We look for a crystal with a density of 5.77 g/cm³, within 0.10 g/cm³, among 12 crystals of space group R-3m. Each candidate is calculated separately with rVV10, using the unnamed plane-wave code. For all candidates, the mean atomic mass is known in advance, as shown below.

\begin{tabular}{lr}
\hline
candidate & mean atomic mass (u) \\
\hline
CoCl2 & 43.28 \\
Sc2Te2Se & 84.82 \\
PbS2 & 90.44 \\
Sn3TeSe8 & 92.96 \\
Ga3Ge2 & 70.89 \\
SnBiSbTe4 & 137.12 \\
TiS2 & 37.33 \\
GeBiSbTe4 & 130.54 \\
GeSn3I8 & 120.33 \\
Bi8S9 & 115.32 \\
As2Te2Se & 96.80 \\
MgAl2Se4 & 56.31 \\
\hline
\end{tabular}

Among crystals of space group R-3m, a higher mean atomic mass has mostly gone together with a higher density in earlier results, and the search uses this as a guide.

The first candidate is Sc2Te2Se, and its density comes out as 5.02 g/cm³. As the result falls short of the target, we turn to a crystal with a higher mean atomic mass, namely As2Te2Se (96.80 u), which yields 5.76 g/cm³. This crystal is therefore the one that was looked for, and the search ends here.